The question is at which biaxial strain in the (0001) plane the volume per atom of MgZn (WC type) reaches 16.829 Å³, within 0.030 Å³. I answer it with LDA calculations in the unnamed plane-wave code. The set of settings I can compute is fixed to -0.75, 0, +0.75 and +1.5 %, and no other setting can be checked.

At 0 %, the first calculation yields 17.008 Å³. The result so far is too high. Since stretching a crystal usually gives it more volume, I move to -0.75 %, which gives 16.842 Å³. This is within the tolerance, so I stop here.